Finding the pressure that gives Ba2TaBiO6 (P4/mmm) a chosen lattice parameter c

This search concerns Ba2TaBiO6 (P4/mmm). We want its lattice parameter c to come to 8.44 Å, within 0.03 Å, by choosing the pressure. Each setting is calculated with PBE in VASP. The runs are limited to 0, 4, 8 and 16 GPa.

We begin with 8 GPa. This gives 8.51 Å. Our value is too high. It is known that pressure usually shortens the lattice parameters. This points to 16 GPa as the next setting. With 16 GPa, the value is 8.35 Å. The search ends without a match. The results for 8 GPa and 16 GPa lie on either side of 8.44 Å. Both miss the tolerance. We report 8 GPa, with 8.51 Å, as the closest. Between the two results, a straight line reaches 8.44 Å at about 11.5 GPa.